Data on TaMoSe4 (single layer): lattice parameter a versus share of Se replaced by S

The aim here is to find the share of Se replaced by S at which the lattice parameter a of TaMoSe4 (single layer) reaches 3.3006 Å within 0.0070 Å, using LDA calculations in SIESTA 5.4.2. Runs are available at 0, 25, 50, 75 and 100 % and at no other settings, which means the setting in question can only be one of these.

The first run, at 50 %, gives 3.2818 Å. The result falls short of the target, and a second point is needed to tell which way to move. At 100 %, the value is 3.2114 Å.

From a straight line through the last two runs, the target should be reached at about 37 %. The next run is therefore made at 25 %, the nearest setting available, and gives 3.3148 Å. No available setting met the tolerance. The target 3.3006 Å lies between the results for 25 % and 50 %, which are neighbours among the settings, but neither came close enough. The nearer of the two is 25 %, at 3.3148 Å, and a straight line between the two results reaches the target at about 36 %.